For Sb2S3 (single layer), the biaxial strain in its plane was sought at which the band gap equalled 0.560 eV to within 0.010 eV. All runs used LDA in FLEUR. Before these calculations, all structures were relaxed with PBEsol. Runs were possible only at -1, -0.5, 0, +0.5 and +1 %.

The starting point was 0 %. The result was 0.616 eV.
The result exceeded the target, and a single run did not show which way to go. A second run at +0.5 % gave 0.564 eV.
This satisfied the target value, 0.560 eV, within the tolerance. The search was stopped after two runs.